For GeSnS4 (single layer), the strain along the line at right angles to a shortest lattice vector under uniaxial stress is sought at which its minimum direct gap comes to 1.02 eV, within 0.01 eV, by means of PBE calculations performed with VASP. Calculations are available only at -2, -1, 0, +1 and +2 %, so the answer can be given only in terms of these settings.

The first run, at 0 %, gives 1.18 eV.

The value lies above the target, but one run alone cannot show which way to go, and a second run at −2 % therefore follows. It gives 1.01 eV.

At −2 %, the calculation gives 1.01 eV, which is close enough to 1.02 eV, and the search therefore stops after two runs.

If one interpolates between the runs, exactly 1.02 eV is expected at about −1.88 %.